### Among crystals that contain phosphorus, one with the right band gap

The goal is a crystal with a band gap of 0.375 eV, within 0.050 eV, from a pool of 13 crystals that contain phosphorus. Calculations with WC, run in GPAW, check the candidates one by one. Before these calculations, the crystal structures were relaxed with PBE.

The mean atomic mass of every candidate is already known and listed below.

```
candidate             mean atomic mass (u)
CaMgZr2P4 (P4/mmm)                    46.3
AlIn3P4 (Cm)                          61.9
Cu2PbP2Cl2 (Fmm2)                     66.7
Ca4BiPO (I4mm)                        59.5
AlIn2P3 (I-4m2)                       58.3
AlGaBP3 (C222_1)                      33.4
MgAgP (Pnma)                          54.4
Al3InP4 (Cm)                          40.0
AlGaSbP (I2_12_12_1)                  62.4
In4As2PN (Cm)                         81.8
AlBPN (P3m1)                          20.7
CaBe2AsP (C2/m)                       32.8
Cu2GeBiP (P4mm)                       87.9
```

The search is guided by earlier results for crystals that contain phosphorus, in which a higher mean atomic mass usually came with a smaller band gap.

The search starts with AlGaBP3, whose band gap turns out to be 1.121 eV. The value is above the target, so the next choice is AlIn2P3, with a higher mean atomic mass of 58.3 u, and it gives 1.031 eV. That is too high, so the next candidate should have a higher mean atomic mass: In4As2PN, at 81.8 u. It gives 0.000 eV. A straight line through the last two results puts the target at a mean atomic mass of about 73.3 u. Of the crystals left, Cu2PbP2Cl2 comes nearest, at 66.7 u, and gives 0.000 eV. The value is below the target, so the next choice is AlIn3P4, with a lower mean atomic mass of 61.9 u, and it gives 0.894 eV. A straight-line estimate from the last two runs calls for a mean atomic mass of around 64.7 u. Next comes AlGaSbP, the nearest remaining candidate at 62.4 u, which gives 0.348 eV. The value lies within the tolerance, which makes this crystal the answer to the search.